Question: which of 10 crystals of space group P-6m2 that contain rhodium reaches a density of states near the Fermi level of 0.804 states/eV per atom, within 0.040 states/eV per atom? Candidates are taken one by one and calculated with PBEsol in the unnamed plane-wave code. The table below gives the known mean atomic mass of each candidate.

| candidate | mean atomic mass (u) |
|---|---|
| RhIr3 | 169.89 |
| TaRh6Mo | 111.80 |
| CuRh3 | 93.07 |
| AlCu6Rh | 63.90 |
| Mn2CoRhGe2 | 69.50 |
| TiAl2Rh | 51.19 |
| Pt6RhIr | 183.20 |
| PtRh3 | 125.95 |
| RhMo3 | 97.69 |
| Rh9Mo | 102.21 |

For crystals of space group P-6m2 that contain rhodium, earlier results suggest that mean atomic mass and density of states near the Fermi level rise together: a higher mean atomic mass usually means a higher density of states near the Fermi level. This is how the candidates are chosen. The search begins with Pt6RhIr, whose density of states near the Fermi level is 1.836 states/eV per atom. Too high, so a lower mean atomic mass is wanted next. CuRh3, with 93.07 u, gives 1.428 states/eV per atom. The result is too high. We move to a crystal with a lower mean atomic mass, TiAl2Rh (51.19 u), which gives 0.813 states/eV per atom. This crystal is the one that was looked for, so the search stops here.